There are 9 crystals of three elements to choose from. The aim is an effective electron mass of 0.187 mₑ, within 0.020 mₑ. Candidates are calculated one after the other with rev-vdW-DF2 in VASP 6.6.1. We begin with known results. Earlier calculations provide the minimum direct gap of each candidate, as listed below.

```
candidate  structure  minimum direct gap (eV)
WMo3S8         P-6m2                     1.54
MgGeO3          P4mm                     2.38
Zr2PtS6        P-31m                     1.25
Ca3SnBr8        P3m1                     2.48
CdPTe3           R-3                     0.50
In4Se3S           Cm                     0.30
Ga2SeS          Imm2                     1.06
Mo2Te3S           Cm                     0.95
Ge4SeS3           Pm                     1.15
```

Among crystals of three elements, a larger minimum direct gap mostly goes with a larger effective electron mass. We use this to guide the search. First, Zr2PtS6 is calculated. Its effective electron mass is 0.997 mₑ. This is too high. The next candidate should have a smaller minimum direct gap. We take In4Se3S, with a minimum direct gap of 0.30 eV. It gives 0.071 mₑ. Drawing a straight line through the last two points, we expect the target at a minimum direct gap of roughly 0.42 eV. We take CdPTe3 (0.50 eV), the nearest remaining. The result is 0.151 mₑ. The result lies below the target. We therefore turn to a crystal with a larger minimum direct gap: Mo2Te3S, at 0.95 eV. Its value is 0.758 mₑ. This search closes without a result after four runs. Its guiding rule and the values found so far point to a minimum direct gap above 0.50 eV and below 0.95 eV. No candidate left untried lies in that window. The best approach was 0.151 mₑ, for CdPTe3.